For ZnCd3Te4 (P-43m), the share of Te replaced by S was sought at which the maximum zone-centre vibration frequency equalled 260.8 cm⁻¹ to within 2.0 cm⁻¹. All runs used PET-MAD-S 1.6+D3(BJ) in UPET 0.3.1. Runs were restricted to 0, 25, 50, 75 and 100 %.

A first calculation at 75 % returned 283.1 cm⁻¹. Too high. A further run at 25 % was made to establish the direction and returned 260.8 cm⁻¹. This was within the tolerance, and the search ended after two runs.